# A target minimum direct gap among crystals of three elements

Which of 10 crystals of three elements reaches a minimum direct gap of 0.6 eV, within 0.1 eV? revPBE calculations in FLEUR test one candidate at a time. Before these calculations, the crystal structures had been relaxed with PBE. Each candidate's mean atomic mass is known beforehand and listed below.

| candidate | mean atomic mass (u) |
|---|---|
| MgAgF3 (cubic perovskite) | 37.83 |
| Li8Te3O (Pm-3m) | 37.86 |
| Na4Br3Cl (Pm-3m) | 45.89 |
| ScAlN2 (I4_1/amd) | 24.99 |
| Ga2AsP (R3m) | 61.34 |
| BaMg2Sb2 (P-3m1) | 85.89 |
| Ga3InN4 (P-43m) | 47.50 |
| InCuO2 (P6_3/mmc) | 52.59 |
| GaIn2P3 (P3m1) | 65.38 |
| SrTiO3 (R3m) | 36.70 |

Earlier results for crystals of three elements show that a higher mean atomic mass mostly goes with a smaller minimum direct gap, which guides the choice.

First up is Ga3InN4, at 0.9 eV.

The result is too high. Next comes InCuO2, whose mean atomic mass is higher (52.59 u). It gives 0.6 eV.

With this result the search has found its crystal, after two runs.